A search among crystals of two elements for a given volume per atom

We calculate the volume per atom of 8 crystals of two elements one after the other with PET-OMat-S+D3(BJ) in UPET 0.3.1, until a value lies within 0.80 Å³ of 17.91 Å³. The following table gives the known mean atomic mass of every candidate.

```
candidate,mean atomic mass (u)
Sc2O3 (P6/mmm),27.58
Ge3N4 (I-43d),39.13
AlN (P6_3/mmc),20.49
FeAs2 (Pnnm),68.56
RbCl (CsCl type),60.46
MgTe2 (Pa-3),93.17
MgSe (wurtzite),51.64
CsBr (rock salt),106.41
```

Among crystals of two elements, a higher mean atomic mass has mostly gone with a larger volume per atom in earlier results, and the search uses this as a guide. We start with AlN: 9.69 Å³. That is too low, so a crystal with a higher mean atomic mass comes next: Ge3N4, with a mean atomic mass of 39.13 u. It gives 11.43 Å³. The result falls short of the target. Moving to a higher mean atomic mass, we take MgSe (51.64 u), which gives 25.87 Å³. Based on the results so far and the search rule, the wanted crystal should have a mean atomic mass between 39.13 u and 51.64 u. None of the untried candidates lies in this range. The closest result was that of Ge3N4, at 11.43 Å³.